Calculations with vdW-DF-C09 in SIESTA are made, candidate by candidate, to find which of 10 crystals of space group P-3m1 reaches a formation energy of -0.21 eV/atom within 0.02 eV/atom.

The table below lists the volume per atom of each candidate, taken from earlier calculations.

| candidate | volume per atom (Å³) |
|---|---|
| Sc2GeSb2Se7 | 25.08 |
| Ga2Ge2Se5 | 22.02 |
| NbSn3S8 | 21.86 |
| GaSbI | 29.42 |
| GeSnTe4 | 29.59 |
| Ga2Ge2S5 | 19.07 |
| Ga2Ge2Te5 | 26.81 |
| Sc2GeSb2Te7 | 30.40 |
| Mg3As2 | 21.44 |
| Sn3Te2Se | 30.39 |

A trend is known from earlier results for crystals of space group P-3m1: a larger volume per atom mostly goes with a higher formation energy. It is applied here to guide the choice.

The first candidate is GeSnTe4, with a calculated formation energy of -0.09 eV/atom.

As the last value lies above the target, GaSbI, with a smaller volume per atom of 29.42 Å³, follows. It yields -0.22 eV/atom.

This is the crystal that was looked for. The search is concluded after two runs.